**Finding the pressure that gives Na3Sb (Pmm2) a chosen lattice parameter b**

I wanted to know at which pressure the lattice parameter b of Na3Sb (Pmm2) reaches 5.167 Å, within 0.020 Å. I answered this with calculations using LDA in CP2K. Calculations are possible at 0, 1, 2 and 4 GPa only, and at no other setting.

I started at 1 GPa, which gives 5.264 Å. So far the value is too high. Since pressure usually shortens the lattice parameters, I moved to 4 GPa, which gives 5.114 Å. A straight line through the two latest runs points to about 2.9 GPa. The nearest available setting is 2 GPa, where I obtained 5.204 Å. Neither 2 GPa nor 4 GPa gives a result within the tolerance, although 5.167 Å lies between the two, and no setting lies between them. I report 2 GPa as the closest, at 5.204 Å. A straight line through both results meets 5.167 Å at about 2.8 GPa.